The question is which of 10 indium-doped crystals has a maximum gap near the Fermi level of 1.53 eV, within 0.20 eV. The maximum gap near the Fermi level is calculated with r2SCAN+D3(BJ) in the unnamed plane-wave code, one candidate at a time.

Earlier calculations give the distance to the site's neighbours for every candidate. They are listed here.

```
candidate,crystal structure,defect,mean distance to neighbours (Å)
ScZn3AlO6,R3m,"In-doped, cell of 44 atoms",2.09
ZnCu2SiS4,Pmn2_1,"In-doped, cell of 32 atoms",2.62
LaAlO3,R-3c,"In-doped, cell of 40 atoms",2.08
As2Te3,R-3m,"In-doped, cell of 35 atoms",2.83
Zn3CdSe2S2,Cm,"In-doped, +2.4% biaxial strain in the (11-20) plane, cell of 32 atoms",2.66
Mg3BiSb,P3m1,"In-doped, −0.8% biaxial strain in the (0001) plane, cell of 30 atoms",3.18
SiS2,CdI2 type,"In-doped, cell of 27 atoms",2.52
SrZrO3,Pnma,"In-doped, cell of 40 atoms",2.14
SiGeSn2O8,Imm2,"In-doped, cell of 48 atoms",2.09
Sb2AsS2,C2/m,"In-doped, cell of 30 atoms",2.61
```

Earlier results for indium-doped crystals show a trend. Those with a larger distance to the site's neighbours mostly have a smaller maximum gap near the Fermi level. This trend guides the choice of candidates. The first crystal tried is In-doped Mg3BiSb, with a maximum gap near the Fermi level of 0.31 eV. The value falls short of the target. The search moves to a smaller distance to the site's neighbours. In-doped As2Te3 has 2.83 Å and gives 0.24 eV. The result for In-doped As2Te3 moved away from the target, against the rule of thumb. So the distance to the site's neighbours is not all that counts. The search goes on. Since the result is too low, the next candidate has a smaller distance to the site's neighbours. It is In-doped Sb2AsS2, whose distance to the site's neighbours is 2.61 Å. The calculation gives 0.67 eV. The linear estimate for the distance to the site's neighbours is about 2.17 Å. Of the remaining crystals, In-doped SrZrO3 is closest, at 2.14 Å. The value is 4.24 eV. By a straight line through the last two results, the target lies near a distance to the site's neighbours of 2.50 Å. The next candidate is In-doped SiS2, with 2.52 Å. It gives 1.46 eV. This crystal meets the target. No further candidates were checked.